**Biaxial strain in the (001) plane required for a target volume per atom in PbClF (P4/nmm)**

This search determines the biaxial strain in the (001) plane that gives PbClF (P4/nmm) a volume per atom of 19.545 Å³ within 0.020 Å³. Each run is a PBEsol calculation in GPAW. Results can be obtained for -2.25, -1.5, -0.75 and 0 %, and for no setting in between or beyond.

A first run at -0.75 % yields 19.645 Å³. The value so far is too high. Since stretching a crystal usually gives it more volume, the next setting is -2.25 %, which gives 19.453 Å³. From a straight line through the two latest points, the target lies at about -1.53 %. At -1.5 %, the nearest setting, the result is 19.547 Å³. The value falls inside the tolerance, which ends the search.